To find a density of 7.832 g/cm³ within 0.200 g/cm³ among 15 crystals that contain boron, candidates are calculated one at a time with rev-vdW-DF2 in CP2K 2026.2.

For all candidates, the mean atomic mass is known beforehand and listed below.

```json
[
  {"candidate": "B2PN", "structure": "P3m1", "mean atomic mass (u)": 17},
  {"candidate": "B2SbN", "structure": "P-6m2", "mean atomic mass (u)": 39},
  {"candidate": "Ga2B2Sb3As", "structure": "Pm", "mean atomic mass (u)": 75},
  {"candidate": "Ga3B3AsN5", "structure": "P3m1", "mean atomic mass (u)": 32},
  {"candidate": "B3AsN2", "structure": "Imm2", "mean atomic mass (u)": 23},
  {"candidate": "B6AsP2N3", "structure": "P31m", "mean atomic mass (u)": 20},
  {"candidate": "TiTaVB3", "structure": "Imm2", "mean atomic mass (u)": 52},
  {"candidate": "TaB2", "structure": "P6/mmm", "mean atomic mass (u)": 68},
  {"candidate": "Al5BN6", "structure": "P-62m", "mean atomic mass (u)": 19},
  {"candidate": "AlBCS", "structure": "P3m1", "mean atomic mass (u)": 20},
  {"candidate": "In2B2PN3", "structure": "Cm", "mean atomic mass (u)": 41},
  {"candidate": "AlBAs2", "structure": "P-62m", "mean atomic mass (u)": 47},
  {"candidate": "Al2B2AsN3", "structure": "P3m1", "mean atomic mass (u)": 24},
  {"candidate": "In3BN4", "structure": "R-3m", "mean atomic mass (u)": 51},
  {"candidate": "B2AsN", "structure": "P-6m2", "mean atomic mass (u)": 28}
]
```

Previous results for crystals that contain boron link a higher mean atomic mass mostly to a higher density, and the choice is based on this.

We start with B2SbN, whose density comes out as 4.177 g/cm³. A higher mean atomic mass should raise the result, so TaB2 (68 u) is calculated next, giving 12.303 g/cm³. A straight line through the last two results puts the target at a mean atomic mass of about 52 u. Of those left, TiTaVB3 (52 u) comes nearest and gives 7.795 g/cm³. This crystal matches the target of 7.832 g/cm³ within tolerance and is the one sought, found after three runs.